## Finding a crystal with a wanted Fermi velocity among crystals that contain chromium

I searched 11 crystals that contain chromium for a Fermi velocity of 2.76 ×10⁵ m/s, allowing 0.09 ×10⁵ m/s. The calculations were made with rSCAN in VASP 6.6.1, one candidate after another. For the structures themselves, I relied on an earlier relaxation with PBEsol. The known values of mean atomic mass for the candidates are these:

| candidate | structure | mean atomic mass (u) |
|---|---|---|
| CrMoN2 | Pmm2 | 44.0 |
| CrAgTe2 | P-3m1 | 103.8 |
| CrMoN2 | P-6m2 | 44.0 |
| CrCuTe2 | P-3m1 | 92.7 |
| HfCrCN | R3m | 64.1 |
| CrCo2 | I4/mmm | 56.6 |
| TaCrC2 | R-3m | 64.2 |
| CrAuTe2 | P-3m1 | 126.0 |
| HfCrNO | R3m | 65.1 |
| CrP | NiAs type | 41.5 |
| HfCrCN | P3m1 | 64.1 |

The search was guided by a trend seen in earlier results for crystals that contain chromium, namely that a higher mean atomic mass mostly comes with a higher Fermi velocity.

The search began with HfCrCN (P3m1), which gave 3.17 ×10⁵ m/s. The result being too high, the next candidate was CrCo2, which has a lower mean atomic mass (56.6 u). It gave 2.81 ×10⁵ m/s. At 2.81 ×10⁵ m/s, CrCo2 meets the target of 2.76 ×10⁵ m/s, and no further runs were needed after two runs.